**Finding the strain along [1-100] under uniaxial stress that gives GeSb2Te4 (R-3m) a chosen mean nearest-neighbour distance**

Here the strain along [1-100] under uniaxial stress serves as the setting to be tuned. The goal is a mean nearest-neighbour distance of 2.9810 Å for GeSb2Te4 (R-3m), within 0.0010 Å, as calculated with PBEsol in VASP 6.6.1. Runs could be carried out at -2.25, -1.5, -0.75 and 0 % and at no other setting.

At -1.5 %, the result is 2.9628 Å.

It is known that stretching a crystal usually moves its atoms apart. With the current value too low, this fixes the side on which the next setting lies. The run at -0.75 % gave 2.9709 Å.

A linear estimate puts the target at roughly +0.19 %. The nearest setting, 0 %, gives 2.9817 Å.

This result lies within the tolerance, so the search ends here.